# Screening crystals of three elements by their minimum direct gap

Calculations with LDA in VASP are used to identify which of 10 crystals of three elements reaches a minimum direct gap of 0.6 eV, within 0.1 eV, by taking the candidates one at a time. The structures used here were not relaxed with the same method but had been relaxed beforehand with r2SCAN+rVV10.

For each candidate, the mean atomic mass is known in advance, as shown in the following table.

```json
[
  {"candidate": "Y2Ge2Te5", "structure": "P-3m1", "mean atomic mass (u)": 107},
  {"candidate": "Pb2SeS", "structure": "P4/nmm", "mean atomic mass (u)": 131},
  {"candidate": "ZnPbSe2", "structure": "P-6m2", "mean atomic mass (u)": 108},
  {"candidate": "AlB3N4", "structure": "Imm2", "mean atomic mass (u)": 14},
  {"candidate": "Sn2SeS", "structure": "Pmn2_1", "mean atomic mass (u)": 87},
  {"candidate": "PdN2O6", "structure": "P2_1/c", "mean atomic mass (u)": 26},
  {"candidate": "Pb3SeO6", "structure": "Cmcm", "mean atomic mass (u)": 80},
  {"candidate": "Ge3Sn5O8", "structure": "Imm2", "mean atomic mass (u)": 59},
  {"candidate": "Sc2Ge2Te5", "structure": "P-3m1", "mean atomic mass (u)": 97},
  {"candidate": "Pb3SO6", "structure": "Cmcm", "mean atomic mass (u)": 75}
]
```

Since earlier results for crystals of three elements show that a higher mean atomic mass mostly goes with a smaller minimum direct gap, the mean atomic mass of each candidate serves as a guide in choosing which one to try.

We start with PdN2O6, for which the calculation gives 1.4 eV.

Since the value lies above the target, we turn to a crystal with a higher mean atomic mass, namely Ge3Sn5O8 with 59 u, and obtain 0.6 eV.

This crystal is therefore the one the search was looking for.